The question to be answered is at which pressure the lattice parameter c of Ti2Al5Co (P4/mmm) reaches 3.828 Å, within 0.003 Å. It is answered by calculations with PET-OMat-S in UPET. The settings at which a calculation may be performed are restricted to 0, 1.5, 3 and 4.5 GPa.

A starting value of 3.851 Å is obtained at 0 GPa. It is known that pressure usually shortens the lattice parameters. With the current value too high, the setting is therefore moved to 3 GPa, and 3.818 Å is obtained.

From a linear estimate based on the last two results, the target should be reached near 2.1 GPa. The run is therefore made at 1.5 GPa, the closest setting available, and 3.834 Å is obtained. The search is ended without success. Although 3.828 Å is bracketed by the results for 1.5 GPa and 3 GPa, both lie outside the tolerance. The best available setting is 1.5 GPa, with 3.834 Å, while interpolation suggests that the target would be reached at about 2.1 GPa.